This search looked for a crystal among 13 films with (010) faces that contain silicon whose work function was 3.8 eV to within 0.1 eV. Each candidate was calculated separately with PBEsol in the unnamed plane-wave code.

Values of mean nearest-neighbour distance for each candidate, taken from earlier calculations, were as follows.

| candidate | crystal structure | film | mean nearest-neighbour distance (Å) |
|---|---|---|---|
| CoPtSi2(010) | Pmc2_1 | 17.7 Å | 2.28 |
| Pd5PtSi3(010) | Amm2 | 5.6 Å | 2.38 |
| VW2Si6(010) | C2/m | 6.7 Å | 2.52 |
| CoNi2PtSi4(010) | – | 12 Å, Pt at the surface | 2.28 |
| TiTaSi4(010) | Amm2 | 3.5 Å | 2.47 |
| Ba2SrSi6(010) | C2/m | 6.0 Å | 2.72 |
| ZrTiSi2(010) | Pmc2_1 | 10.3 Å | 2.50 |
| CaZrCo4Si4(010) | C2/m | 5.7 Å | 2.34 |
| Ni2PdPtSi4(010) | – | 12 Å, Pd at the surface | 2.32 |
| Pd2SiGe(010) | Pmc2_1 | 6.2 Å | 2.43 |
| Zr2SiC(010) | Pmc2_1 | 5.0 Å | 2.31 |
| La2Sc4Pt9Si6(010) | – | 13 Å, La at the surface | 2.53 |
| WMoSi3Ge(010) | Amm2 | 4.6 Å | 2.53 |

The choice was guided by earlier results for films with (010) faces that contain silicon: in most of them, a larger mean nearest-neighbour distance came with a smaller work function.

The first calculation, for TiTaSi4(010), gave 4.7 eV. Since the last result exceeded the target, Ba2SrSi6(010) was tried next, as its mean nearest-neighbour distance of 2.72 Å was larger. It gave 3.4 eV. The result was below the target, so the next candidate had a smaller mean nearest-neighbour distance. This was La2Sc4Pt9Si6(010) (2.53 Å), which gave 2.4 eV. The result for La2Sc4Pt9Si6(010) moved away from the target, against the rule of thumb, so mean nearest-neighbour distance was not all that counted. The search continued. Being too low, the value called for a crystal with a smaller mean nearest-neighbour distance. ZrTiSi2(010), at 2.50 Å, was chosen and gave 3.8 eV. This crystal was within the tolerance of the target, and the search ended after four runs.